For CoPd (C2/m), the biaxial strain in the (100) plane was sought at which the density equalled 10.170 g/cm³ to within 0.010 g/cm³. The density was calculated with PBE using the unnamed plane-wave code. No settings other than -1, -0.5, 0, +0.5 and +1 % could be used for the runs.

A first calculation was carried out at -1 % and gave 10.424 g/cm³. The current value was too high, and because stretching a crystal usually lowers its density, the search turned to the side this implied. At 0 % the result was 10.295 g/cm³. A linear estimate put the target at approximately +0.97 %. The closest setting that could be used was +1 %, where the result was 10.168 g/cm³. This met the target of 10.170 g/cm³ within the tolerance, and no further runs were made.